Here the question is which of 14 crystals that contain iron has a longitudinal speed of sound of 4.995 km/s, within 0.100 km/s. To answer it, I calculate the longitudinal speed of sound with PET-OMat-S in UPET, one crystal at a time.

For every candidate I already know the mean atomic mass, as the following table shows.

```
candidate             mean atomic mass (u)
TlFe3Se3 (P6_3/m)                     87.0
Fe9CoPt2 (P4/mmm)                     79.3
FeNi6Sb (P4/mmm)                      66.2
FeCoNi2B4 (Pmm2)                      34.4
Fe2CoPt2 (I4mm)                      112.2
Fe2Ni (antifluorite)                  56.8
FeCo3Si3Ge (R3)                       48.7
ZrInFeCo (F-43m)                      80.2
FePdPt (P3m1)                        119.1
Mn2FeCo (Pmm2)                        56.2
Sc2FeSe4 (spinel)                     65.9
FeNi3Pt4 (P4mm)                      126.5
MnFe6Ge (P4/mmm)                      57.8
FeCo3Ni3Pt (P4mm)                     75.5
```

Earlier results for crystals that contain iron show that those with a higher mean atomic mass mostly have a lower longitudinal speed of sound. I use this to guide my choice.

I start with Fe9CoPt2, whose longitudinal speed of sound comes out as 4.863 km/s. Since the value is too low, I choose a crystal with a lower mean atomic mass, namely FeNi6Sb at 66.2 u. Its result is 5.480 km/s. A linear estimate based on the last two results points to a mean atomic mass of about 76.5 u. With 75.5 u, FeCo3Ni3Pt is the closest candidate left. It gives 5.263 km/s. The search ends without a match. The rule that guided it, together with the results so far, places the wanted mean atomic mass between 75.5 u and 79.3 u, and I have no untried candidate in that interval. Of the crystals I computed, Fe9CoPt2 came closest at 4.863 km/s.